The question addressed here is at which biaxial strain in the (0001) plane the band gap of KSbN2O8 (R-3) reaches 2.31 eV, within 0.02 eV, and it is answered by PBE calculations in Quantum ESPRESSO 7.5. Calculations are available only at -3, -1.5, 0, +1.5 and +3 %, so the answer can be given only in terms of these settings.

The first run, at 0 %, gives 2.16 eV. This is too low, and a single run does not show in which direction the setting should move, so a second run is made at −3 %, giving 2.34 eV. Because the results at −3 % and 0 % lie on either side of the target, −1.5 %, a setting between the two, is chosen next, and it gives 2.26 eV. At this point the search stops without success. The results for −3 % and −1.5 % enclose the target of 2.31 eV, yet these neighbouring settings both miss the tolerance. Of the two, −3 % comes closest with 2.34 eV, and a linear estimate between them puts the target at approximately −2.4 %.